# Finding the share of Si replaced by Ge that gives SiC (zinc blende) a chosen Poisson's ratio

Calculations with PBE in GPAW 26.7.0 are used to find at which share of Si replaced by Ge the Poisson's ratio of SiC (zinc blende) equals 0.1760, within 0.0001. Calculations are available only at 0, 25, 50, 75 and 100 %.

The search begins at 25 %, which gives 0.1699. The value is too low, and a single run does not tell which direction to take, so a second run follows at 75 %, giving 0.1760. This meets the target of 0.1760 within the tolerance, which ends the search.